The target is a mean nearest-neighbour distance of 2.097 Å for Mg5ZnO6 (Cmmm), with a tolerance of 0.001 Å. Runs with rigid-ion Morse in LAMMPS are made at different values of the pressure until it is met. The accessible settings are limited to 0, 2.5, 5 and 7.5 GPa.

The initial run is made at 0 GPa and gives 2.107 Å. The value so far is too high. It is known that pressure usually brings the atoms closer together. The next run therefore uses 2.5 GPa, which gives 2.097 Å. With this value the target is reached within the tolerance. The search is complete.